We want to find, among 16 crystals that contain tantalum, one with a Debye temperature of 607 K, give or take 20 K. I calculate the Debye temperature with PET-MAD-S 1.6 in UPET for one candidate after the other.

The mean atomic mass of each candidate is already known and is listed below.

| candidate | structure | mean atomic mass (u) |
|---|---|---|
| TaNbW2As8 | Cm | 103.41 |
| Ta2NbW3C5 | P1 | 96.94 |
| TiTaW6 | Pmmm | 166.48 |
| Ta2Br | C2/m | 147.27 |
| Ti2Ta2Si3Ge | Pm | 76.81 |
| TaNb2C3 | Cm | 67.13 |
| Hf2TaC3 | I4/mmm | 95.66 |
| TaNbVCN2 | Amm2 | 60.80 |
| Ta2Nb3C2N3 | Amm2 | 70.67 |
| Mg2TaN3 | C2/m | 45.26 |
| TaSi4C5 | Imm2 | 35.33 |
| TaWSi3Ge | Cm | 86.95 |
| TaNb3Bi2As2 | Cm | 128.43 |
| LiTa2InN4 | I-4m2 | 67.46 |
| TaSi | Cmmm | 104.52 |
| TaNbVN3 | P-6m2 | 61.14 |

Earlier results for crystals that contain tantalum show that those with a higher mean atomic mass mostly have a lower Debye temperature, so I used that to guide the choice. The first candidate was LiTa2InN4, with a Debye temperature of 533 K. The result lies below the target. The next candidate was Mg2TaN3, with a lower mean atomic mass of 45.26 u, and it gave 677 K. The linear estimate from the last two results is a mean atomic mass of about 56.05 u. The remaining candidate nearest to that is TaNbVCN2, at 60.80 u, and it gave 597 K. Since that is close enough to 607 K, this crystal is the one the search was meant to find, and the search ends after three runs.